At what pressure does the volume per atom of CdSnO2 (P4/nmm) come to 14.88 Å³, within 0.02 Å³? This is settled by calculations with SIESTA 5.4.2 using LDA. It should be kept in mind that the available settings are limited to 0, 0.5, 1 and 1.5 GPa.

The search begins at 0 GPa, where the result is 15.19 Å³. The result so far was too high, and since pressure lowers the volume per atom, the next run used 0.5 GPa, which gave 15.03 Å³.

A straight line through the last two runs reaches the target at about 0.97 GPa, and the nearest available setting, 1 GPa, gives 14.89 Å³. Since this meets the target of 14.88 Å³ within the tolerance, the search ended here, having required three runs in all.